The task is to pick out, among 15 crystals of four elements, one with an effective hole mass of 0.413 mₑ, within 0.090 mₑ. Each candidate is calculated in turn with PBE in VASP. The table below gathers the band gap of each candidate, taken from earlier calculations.

| candidate | band gap (eV) |
|---|---|
| Mg2Cd4TeS5 (P3m1) | 0.361 |
| Ga5InAs3P3 (P3m1) | 0.456 |
| Al6BAs6P (Imm2) | 0.975 |
| Zn2Pb2Te3Se (R3m) | 0.783 |
| Li7AgAuN3 (R3m) | 0.399 |
| Ti2AgSbO6 (R3) | 2.183 |
| Sr2PtSO6 (I4/m) | 1.371 |
| HfTiPb2O6 (Fm-3m) | 2.407 |
| Zr2InAgO6 (I-42m) | 1.030 |
| NaLiB2O4 (C2) | 6.684 |
| CaLaAlO4 (I4mm) | 3.050 |
| Li2Be2SiS (P4mm) | 0.568 |
| Al2GaInSb4 (Pmm2) | 0.298 |
| KLiSO (P3m1) | 0.704 |
| Zr2HfSiO8 (Cmm2) | 2.552 |

The choice is guided by a trend seen in earlier results for crystals of four elements: those with a larger band gap mostly have a larger effective hole mass as well.

To start with, NaLiB2O4 is calculated and gives 3.106 mₑ.

Since the value is above the target, the search moves to a crystal with a smaller band gap, namely Ti2AgSbO6 (2.183 eV), which gives 1.542 mₑ.

That is too high, so the next candidate should have a smaller band gap: Al2GaInSb4, with 0.298 eV. It gives 0.060 mₑ.

Drawing a straight line through the two latest results suggests a band gap of roughly 0.747 eV. The nearest remaining candidate is Zn2Pb2Te3Se, at 0.783 eV, which yields 0.560 mₑ.

A straight line through the last two results puts the target at a band gap of about 0.640 eV. Of the crystals left, KLiSO comes closest with 0.704 eV, and it gives 2.082 mₑ.

The result for KLiSO moved away from the target, against the rule of thumb, so the band gap is evidently not all that counts. The search goes on. Being too high, the result points towards a smaller band gap, so Mg2Cd4TeS5 is tried next. Its band gap is 0.361 eV, and it yields 0.433 mₑ.

That falls inside the tolerance, so this is the crystal the search set out to find.